Biaxial strain in the (001) plane required for a target volume per atom in Ag3Ir3W4Mo2 (Pm)

The question here is at which biaxial strain in the (001) plane the volume per atom of Ag3Ir3W4Mo2 (Pm) reaches 15.126 Å³, within 0.020 Å³. Calculations with r2SCAN in VASP are used to answer it. Only the settings -3, -2, -1 and 0 % can be used for the calculations.

Starting at 0 %, the calculation gives 15.447 Å³.

With the result too high, the choice of the next setting follows from the fact that stretching a crystal usually gives it more volume. Running -2 % gives 15.125 Å³.

This is within the tolerance, so the search ends here after two runs.